Using PET-OMat-S in UPET 0.3.1, I searched for the biaxial strain in the (0001) plane at which GaInAsP (R3m) has a density of 4.87 g/cm³, within 0.01 g/cm³. I can only run the calculation at the following settings: -1, -0.5, 0, +0.5 and +1 %.

I started at 0 %, which gives 4.80 g/cm³. The current value is too low. From physics, stretching a crystal usually lowers its density. The next setting is therefore −0.5 %, and there the value is 4.83 g/cm³.

Taking the last two runs and joining them by a straight line gives about −1.17 % for the target. Running −1 %, the closest available, gives 4.87 g/cm³. This is within the tolerance, so I ended the search here.

The following table repeats each run described above, in the sequence in which it was made.

```
strain (%),density (g/cm³)
0,4.80
-0.5,4.83
-1,4.87
```